We look for the pressure at which the volume per atom of Mg3Zn2O5 (R-3m) reaches 9.59 Å³ within 0.02 Å³, and answer this with PBE calculations in Quantum ESPRESSO. Calculations are possible at 0, 2, 4 and 8 GPa and at no intermediate or further settings.

The search begins at 0 GPa, where the result is 9.84 Å³.

So far the result is too high, and pressure lowers the volume per atom. The search therefore continues with 4 GPa and obtains 9.60 Å³.

With this value inside the tolerance, no further run is needed.